Which biaxial strain in the (0001) plane gives ZrHfC2 (R-3m) an in-plane stress of -11.3 GPa? A deviation of up to 1.0 GPa is accepted. The in-plane stress is calculated with PBE in CP2K. The choice of setting is limited to -2, -1, +1 and +2 %.

The first setting tried is +1 %. It yields 5.0 GPa. The result is too high, and more stretching needs more tensile stress. So -2 % is the next setting. It yields -11.3 GPa. Close enough to the target of -11.3 GPa. The search ends after two runs.